For RbI (rock salt), the aim is a lattice parameter a of 7.291 Å, within 0.020 Å. The question is what share of Rb replaced by Cs gets there, and PBEsol calculations in Quantum ESPRESSO answer it. Here the choice is restricted: a run can be set up at 0, 25, 50, 75 and 100 %, but nowhere else.

Starting at 50 %, the calculation gives 7.483 Å.
The value is above the target. With a single point the direction is unclear, so the next run is at 75 %, giving 7.563 Å.
Wrong direction, then. Trying 25 %, on the other side, gives 7.394 Å.
Heading the right way but not yet there, the next calculation goes on to 0 %. It returns 7.293 Å.
This lands close enough to the target of 7.291 Å, and the search stops there.